From a set of 11 crystals that contain indium, a crystal with a band gap of 1.756 eV, allowing a deviation of 0.070 eV, is to be found. Each candidate is calculated individually in VASP 6.6.1 at the r2SCAN level. The geometries are those obtained from an earlier relaxation with PBE. Before the search, the mean atomic mass of each candidate is already available, as shown in the following table.

```
candidate,mean atomic mass (u)
InCuO2 (P3m1),53
GaIn3P4 (Cm),67
AlGaIn2Sb4 (Fmm2),102
InTl (R-3m),160
GaIn2AsP2 (P3m1),73
AlIn2P3 (P-3m1),58
Al3InAsP3 (Pmm2),45
AlGaIn2N4 (Cm),48
Ga2InN3 (Cmc2_1),49
AlGa2InS6 (Cm),47
Ga5InAs5P (Cm),72
```

For crystals that contain indium, it is known from earlier results that a higher mean atomic mass is mostly accompanied by a smaller band gap. This trend is used to select the next candidate. The first candidate is GaIn2AsP2, for which a band gap of 0.620 eV is obtained. The last result falls short of the target. A candidate with a lower mean atomic mass is therefore calculated: Al3InAsP3 (45 u), which yields 1.732 eV. This is within the tolerance around the target of 1.756 eV, so this crystal is the one sought. The search is ended after two runs.